Biaxial strain in the (001) plane as a handle on the density of SiGe3Sn2N8 (Pm)

For SiGe3Sn2N8 (Pm), the task is to tune the biaxial strain in the (001) plane until the density is 5.40 g/cm³ to within 0.01 g/cm³. The calculations were done with PET-MAD-S 1.6 in UPET. Keep in mind that runs are only possible at -1, 0, +1 and +2 %, so the answer has to be one of those settings.

I started at 0 % and got 5.32 g/cm³. The value so far is too low. Since stretching a crystal usually lowers its density, the next setting to try is -1 %, which gave 5.40 g/cm³. That's within the tolerance, so the search is done.